Aim: find the pressure at which the mean nearest-neighbour distance of Ga2InBN4 (Cm) reaches 1.767 Å, within 0.002 Å. Calculations with MACE-MPA-0 in MACE 0.3.16 answer this. Only the settings 0, 5, 10 and 20 GPa can be computed.

The first run, at 0 GPa, gives 1.782 Å. Result so far: too high. From physics, pressure usually brings the atoms closer together. The search therefore continues with 5 GPa, which gives 1.768 Å. This lies within the tolerance. The search is complete after two runs.